Calculations with PBE, performed in VASP 6.6.1, are used to find the biaxial strain in the (001) plane that brings the volume per atom of ZnCdSeS (Pmm2) to 24.65 Å³ within 0.04 Å³. Runs can be carried out at -3, -2, -1 and 0 % and at no other settings.

The first calculation, at 0 %, gives 24.72 Å³.

It is known that stretching a crystal usually gives it more volume. With the value so far too high, -1 % was therefore calculated next, giving 24.53 Å³. The search was ended without a match. Although 24.65 Å³ lies between the results of -1 % and 0 %, adjacent in the set of available settings, both deviate by more than the tolerance. The nearest value, 24.72 Å³, was obtained with 0 %, and interpolation places the target at about -0.4 %.